The task is to find which of 8 crystals that contain iridium has a net spin moment per atom of 0.709 μB, within 0.040 μB. The net spin moment per atom is calculated for one candidate at a time, with LDA in Quantum ESPRESSO. Before these calculations, the structures had been relaxed with PBEsol.

Earlier calculations supply the density of states near the Fermi level. The table gives it for every candidate.

| candidate | structure | DOS within 0.2 eV of the Fermi level (states/eV per atom) |
|---|---|---|
| CdCoIrSi | P4mm | 0.5 |
| CoNi2Ir3Si3 | I-4m2 | 1.1 |
| Al4Co2NiIr | P4/mmm | 0.6 |
| Co2NiPt4Ir | P4/mmm | 1.6 |
| Co2Ir | CdI2 type | 1.3 |
| CoIr | R-3m | 1.4 |
| Co3Ir | P4/mmm | 1.4 |
| Fe3NiPtIr | P4mm | 1.2 |

Earlier results for crystals that contain iridium show a trend. Those with a higher density of states near the Fermi level mostly have a larger net spin moment per atom. This guides the choice. The rule applies only to crystals that contain iridium.

First candidate: CdCoIrSi. The calculation gives 0.000 μB.

The result is too low. Next comes CoNi2Ir3Si3, with a higher density of states near the Fermi level of 1.1 states/eV per atom. Its value is 0.145 μB.

This lies below the target. The search moves to a higher density of states near the Fermi level. The candidate is CoIr (1.4 states/eV per atom), and it gives 0.728 μB.

That is the crystal looked for. No further candidates are needed.